Among 17 crystals that contain copper, the aim is a band gap of 2.078 eV within 0.090 eV. Candidates are calculated one after another with HSE06 in VASP 6.6.1. Structural relaxation preceded the calculations and was done with r2SCAN. Already available for all candidates is the mean atomic mass, listed here.

\begin{tabular}{lr}
\hline
candidate & mean atomic mass (u) \\
\hline
Cu2GeTe3 (Imm2) & 97.1 \\
Cu2HgGeS4 (I-4) & 66.1 \\
NbCu3Se2S2 (Cmm2) & 63.2 \\
Cu6SiO8 (F-43m) & 35.8 \\
NaCu2SbS4 (I-42m) & 50.0 \\
GaCuHg2S4 (I-42m) & 82.8 \\
CuPt (CsCl type) & 129.3 \\
BeCu2SnSe4 (Aem2) & 71.3 \\
ScInCu2O4 (P-3m1) & 43.9 \\
MgCu2SiSe3S (Cm) & 56.1 \\
Rb2CuBr2Cl2 (Cmce) & 66.5 \\
BaCuSb (P6\_3/mmc) & 107.5 \\
AlIn3Cu2Au2Te8 (C2) & 119.6 \\
CuAg3P4Se4 (Pm) & 68.9 \\
CdCu2SnTe4 (Aem2) & 108.6 \\
Cu3Bi (Pmmn) & 99.9 \\
Al2Cu2SO3 (Pm) & 32.6 \\
\hline
\end{tabular}

Guiding the choice is a trend seen in earlier results for crystals that contain copper: a higher mean atomic mass mostly goes with a smaller band gap.

For CuPt, the first candidate, the result is 0.000 eV.

The next candidate, Cu2HgGeS4, has a lower mean atomic mass (66.1 u), as the last result was too low. It gives 1.269 eV.

Too low. Moving to a lower mean atomic mass, the next choice is ScInCu2O4 (43.9 u), which yields 2.099 eV.

That is close enough to 2.078 eV, so the search stops after three runs.